We search for the pressure that gives H4CN2O (P-42_1m) a minimum direct gap of 5.855 eV within 0.010 eV. The minimum direct gap is calculated with r2SCAN+D3(BJ) in the unnamed plane-wave code. Only the settings 0, 2, 4 and 6 GPa are available for calculation.

A first calculation at 0 GPa gives 5.630 eV. At the starting setting, which lies at one end of the range, the value came out too low. All remaining candidates lie on one side of this setting. Of these, 2 GPa was run next. Its result is 5.743 eV. A linear estimate gives about 4.0 GPa. The nearest setting that can be used is 4 GPa. It gives 5.811 eV. From a straight line through the last two results, the target lies at about 5.3 GPa. The next run is at 6 GPa and gives 5.857 eV. This result matches the target of 5.855 eV within the tolerance. The search ends here, after four runs.